We ask which of 11 crystals that contain hafnium has an effective electron mass of 0.48 mₑ, within 0.02 mₑ. The effective electron mass is calculated with mBJ in VASP, one candidate at a time. Before these calculations, the crystal structures had been relaxed with PBE. Each candidate's band gap is known from earlier calculations. These values are shown below.

```
candidate       structure  band gap (eV)
HfCd2PbO6            I4/m            2.2
Hf3Si2Ge2SnO16       Pmm2            3.3
HfGeO4               Cmmm            3.2
HfGeO4              P-4m2            2.5
Sc2HfPbO6          P4/mmm            1.5
Hf3Ge3N8             Imm2            1.8
HfO2               rutile            5.6
Hf2SiPbO8           I-4m2            3.1
Li2HfO3              C2/c            6.1
HfSiC2             P6_3mc            1.9
Hf4SiGeSn2O16       P-4m2            4.8
```

The choice of candidates is guided by earlier results for crystals that contain hafnium, in which a larger band gap usually came with a larger effective electron mass.

The first candidate is Hf2SiPbO8, and its effective electron mass comes out as 0.87 mₑ.

Since the value is too high, we move to a crystal with a smaller band gap, namely Sc2HfPbO6 at 1.5 eV. Its result is 0.47 mₑ.

Since this result falls within the tolerance, this is the crystal that was sought, found after two runs.